We search 11 crystals of space group P3m1 that contain sulfur for a minimum optical phonon frequency of 21 cm⁻¹ within 1 cm⁻¹, calculating each candidate separately with PET-OMat-S in UPET.

Each candidate already has a bulk modulus from earlier calculations. The table collects these values.

```
candidate   bulk modulus (GPa)
Be3HgSeS3                   72
Mg2Zn2TeS3                  51
Zn8Te3SeS4                  54
Zn5CdSe2S4                  61
CdZnS2                      59
Zn2Hg2TeS3                  49
MgCd5Se4S2                  47
Hg4Se3S                     43
MgZnCd2S4                   56
Mg3HgS4                     54
Mg2ZnCdS4                   57
```

For crystals of space group P3m1 that contain sulfur, earlier results link a higher bulk modulus to a higher minimum optical phonon frequency in most cases, and the choice of the next candidate follows this trend.

For Zn5CdSe2S4, the first candidate, the calculation yields 32 cm⁻¹.

Since the value is too high, we move to a lower bulk modulus and calculate Mg3HgS4 (54 GPa), which yields 35 cm⁻¹.

Against the rule of thumb, Mg3HgS4 lands further from the target. The bulk modulus alone does not decide the outcome. To bring the value down, the next candidate is Hg4Se3S, with a lower bulk modulus of 43 GPa. It gives 21 cm⁻¹.

With this result inside the tolerance, the search is complete.